Shear modulus across crystals that contain zirconium: progress toward a match

We set out to find which of 10 crystals that contain zirconium has a shear modulus of 84.40 GPa, within 1.00 GPa, calculating the shear modulus with SevenNet-0 in SevenNet 0.13.0 for one candidate at a time. For each of the candidates, the volume per atom is available from previous calculations, as shown below.

| candidate | structure | volume per atom (Å³) |
|---|---|---|
| Zr2NbO6 | P-3m1 | 11.1 |
| Zr2Sn2Te3SeS4 | Pm | 28.1 |
| ZrPbN2 | R-3m | 15.2 |
| BaSrZrNbO6 | Pmmm | 14.5 |
| ZrHf2CN | R3m | 15.0 |
| Ba3Zr2O7 | I4/mmm | 16.7 |
| ZrTaSi4 | Amm2 | 16.0 |
| ZrHfTa2Nb2V2C8 | R3m | 11.1 |
| Ba2ZrHfSO5 | Imma | 16.8 |
| ZrTaVN3 | P-6 | 11.4 |

Among crystals that contain zirconium, a larger volume per atom has generally gone together with a lower shear modulus in earlier results, so the search was steered accordingly. The search opened with ZrHf2CN, which gave 55.59 GPa. With the value below the target, we moved to Zr2NbO6, whose volume per atom of 11.1 Å³ is smaller, and found 84.22 GPa. The search therefore stopped with this crystal as the one being looked for.